The aim was a transverse strain of 0.231 % for Co6Cu5Ru3 (P3m1), within 0.020 %, by varying the strain along [0001] under uniaxial stress. Calculations used PET-OMat-S in UPET. Only -1, -0.5, +0.5 and +1 % are available as settings for the runs.

We started at +0.5 %. This gives -0.113 %. The current result is too low. Because a crystal that is stretched in one direction usually shrinks across it, the search moved to -0.5 %, which gave 0.115 %. A straight line through the last two runs reaches the target at about -1.01 %. The nearest available setting is -1 %, which gives 0.238 %. The result is close enough to 0.231 %, so no further runs were needed.